Here the density of Ti3Co3SiGe2 (P-6) should come out at 7.094 g/cm³, within 0.020 g/cm³. The unknown is the pressure. We search for it with PBEsol runs in GPAW. Bear in mind that the runs are limited to 0, 4, 8 and 12 GPa.

A first calculation at 0 GPa gives 6.959 g/cm³. So far the value is too low. Since pressure raises the density, the search moves to 8 GPa. The result is 7.227 g/cm³. A linear estimate from the last two points puts the target near 4.0 GPa. We run at 4 GPa, the closest setting on offer, and get 7.097 g/cm³. This is within the tolerance, so the search ends.